Problem: find the biaxial strain in the (001) plane at which the mean nearest-neighbour distance of InAg (C2/m) reaches 2.8363 Å within 0.0010 Å. The mean nearest-neighbour distance is calculated with PBEsol in the unnamed code. Only the settings -1.5, 0, +1.5 and +3 % can be computed.

A first calculation at 0 % returns 2.8535 Å. The value is above the target. To find which way the setting must move, a second run is made at -1.5 %, which gives 2.8580 Å. Because the last step increased the distance to the target, the next run is made on the other side, at +1.5 %. It yields 2.8425 Å. From the last two runs a linear estimate gives about +2.7 %, so the next run is at +3 %, the nearest setting to it. It returns 2.8357 Å. The result lies within the tolerance, so the search ends here.